Setting the band gap of HfPtS4 (P2/m) through the biaxial strain in the (100) plane

The aim is to find the biaxial strain in the (100) plane at which HfPtS4 (P2/m) has a band gap of 0.508 eV, to within 0.010 eV. Calculations use LDA (VWN) in FLEUR. The geometries used here come from a prior PBE+D3(BJ) relaxation. Calculations can be done at -3.6, -2.4, -1.2 and 0 % only.

We start at 0 %. The result is 0.552 eV.
The first run used a setting at one end of the range. Its result was too high. Only settings on one side remain, so the next run uses −2.4 %. It gives 0.465 eV.
A linear estimate from the last two runs puts the target near −1.2 %. We run at −1.2 %, the closest setting, and get 0.533 eV.
The target of 0.508 eV lies between the results for −2.4 % and −1.2 %, which are neighbouring settings. Neither result is within the tolerance. The closest is −1.2 %, with 0.533 eV. A straight line between the two results reaches the target at about −1.6 %.